To find which of 12 crystals of space group P6/mmm that contain yttrium has a density of 1.65 g/cm³ within 0.40 g/cm³, candidates are calculated one at a time with PET-OMAD-S in UPET 0.3.1.

The mean atomic mass of each candidate is already known and is listed below:

| candidate | mean atomic mass (u) |
|---|---|
| KYAg10 | 101 |
| KYAu10 | 175 |
| KYCu10 | 64 |
| YCo3B2 | 48 |
| YCr6Ge6 | 64 |
| YGa2 | 76 |
| Li5Y | 21 |
| YNb6Sn6 | 105 |
| YPt5 | 177 |
| Y3ZrB8 | 37 |
| YV6Sn6 | 85 |
| LuYIr6B4 | 122 |

Among crystals of space group P6/mmm that contain yttrium, a higher mean atomic mass has mostly gone with a higher density in earlier results, and the search uses this as a guide. For the first candidate, YCo3B2, the result is 7.57 g/cm³. Since the value is too high, the search turns to a lower mean atomic mass, choosing Li5Y (21 u). It gives 1.56 g/cm³. That matches the target of 1.65 g/cm³, and the search stops with this crystal.